**Selecting a crystal from crystals that contain selenium by its band gap**

To find the crystal among 11 crystals that contain selenium whose band gap is 2.280 eV, within 0.090 eV, the candidates were calculated one by one with GPAW at the r2SCAN level.

Earlier calculations provide the volume per atom of all the candidates, and these values are collected in the following table.

```
candidate            volume per atom (Å³)
GaCuSiSe4 (Ama2)                     23.4
GaCuSeS (P4/mmm)                     17.0
ZnCd2HgSe4 (Pm)                      27.4
LiAsSe2 (C2/m)                       22.5
Cs2Pt3Se4 (Fmmm)                     29.8
CsK3Na4Se4 (P-43m)                   34.2
HgSnSe2 (P4/mmm)                     25.2
InCuGeSe4 (I-4)                      25.7
LuScAl2Se6 (P2_1/c)                  23.3
In3AuAs2Se2 (P-4m2)                  28.1
BaSe (rock salt)                     36.9
```

Among crystals that contain selenium, previous results suggest that when the volume per atom is larger, the band gap is mostly larger too, so this relation was used to select candidates. The first candidate is ZnCd2HgSe4, whose band gap comes out as 0.679 eV. Because the last result is too low, CsK3Na4Se4 was taken next, as its volume per atom of 34.2 Å³ is larger, and the calculation gives 2.269 eV. This is close enough to the target of 2.280 eV, so this crystal is the one that was sought, found after two runs.